Tuning the band gap of Al4Ga3As5P2 (Cm) by biaxial strain in the (010) plane

This search concerns Al4Ga3As5P2 (Cm): which biaxial strain in the (010) plane gives a band gap of 0.79 eV, within 0.03 eV? Each run is a PBEsol calculation in VASP. Only the settings -3, -2, -1 and 0 % are available, so the search is limited to these values.

The search opens with a run at 0 %, which gives 1.32 eV. The value from the first run, made at the extreme setting, is too high. With only one direction left, we take -1 % next. The result is 1.22 eV. The step helped but was too small. A run further along, at -3 %, gives 0.80 eV. That result is close enough to the target of 0.79 eV, and we stop after three runs.